Consider SnSiO4 (Cmmm). Calculations with PBEsol in VASP are used to find the biaxial strain in the (001) plane at which its volume per atom equals 9.89 Å³, to within 0.01 Å³. Runs are available only at -0.5, 0, +0.5 and +1 %, and no intermediate settings may be used.

The first run, at 0 %, gives 9.95 Å³. So far the value is too high. Since stretching a crystal usually gives it more volume, the next setting should lie on the side that corrects this, and we therefore try -0.5 %, which gives 9.89 Å³. The result lies within the tolerance, and the search for 9.89 Å³ is complete after two runs.